### Screening of crystals that contain germanium by formation energy

Calculations with PBEsol in VASP were made, one candidate at a time, to find which of 12 crystals that contain germanium had a formation energy of -1.5355 eV/atom within 0.0900 eV/atom. Each candidate's volume per atom, known from previous calculations, is shown in the table below.

```json
[
  {"candidate": "Ge7Pb3 (R3m)", "volume per atom (Å³)": 28.0},
  {"candidate": "Ta4Ge3C (Pm)", "volume per atom (Å³)": 15.9},
  {"candidate": "Nb2GeSnO8 (Cmm2)", "volume per atom (Å³)": 12.0},
  {"candidate": "SiGeSn2Te8 (Pmmm)", "volume per atom (Å³)": 31.8},
  {"candidate": "KGe2BiO6 (I-42m)", "volume per atom (Å³)": 11.0},
  {"candidate": "ZnGa2GeN4 (I-42m)", "volume per atom (Å³)": 11.3},
  {"candidate": "NbNiGe (P6_3mc)", "volume per atom (Å³)": 14.1},
  {"candidate": "BeGeBi2 (P3m1)", "volume per atom (Å³)": 27.5},
  {"candidate": "Co4SiGe (P-6m2)", "volume per atom (Å³)": 10.7},
  {"candidate": "KGeI3 (cubic perovskite)", "volume per atom (Å³)": 38.8},
  {"candidate": "Zn2GeO4 (spinel)", "volume per atom (Å³)": 10.4},
  {"candidate": "W2SiGeO8 (Cmm2)", "volume per atom (Å³)": 9.8}
]
```

For crystals that contain germanium, a larger volume per atom had mostly gone with a higher formation energy in earlier results, and this was used to decide which candidate to try.

For W2SiGeO8, the first candidate, the formation energy came out as -1.9935 eV/atom.

Since the value fell short of the target, Ta4Ge3C, with its larger volume per atom of 15.9 Å³, was taken next, giving 0.1418 eV/atom.

Drawing a straight line through the last two results gave a volume per atom of about 11.1 Å³. KGe2BiO6, at 11.0 Å³, was closest among those left and gave -1.5603 eV/atom.

The crystal sought had been found, after three runs.